Runs with HSE06+D3 in VASP 6.6.1 are used to find the pressure at which H3C5 (P2_1/c) reaches a lattice parameter b of 13.4929 Å. A deviation of up to 0.0800 Å is accepted. Runs are possible only at 0, 2, 4 and 6 GPa.

The first run, at 2 GPa, gives 14.3465 Å. The value so far is too high. We know that pressure usually shortens the lattice parameters. This points to 4 GPa as the next setting. It gives 13.8639 Å. The last two runs, joined by a straight line, hit the target near 5.5 GPa. The closest available setting is 6 GPa, which gives 13.5386 Å. This result meets the target. The search stops after three runs.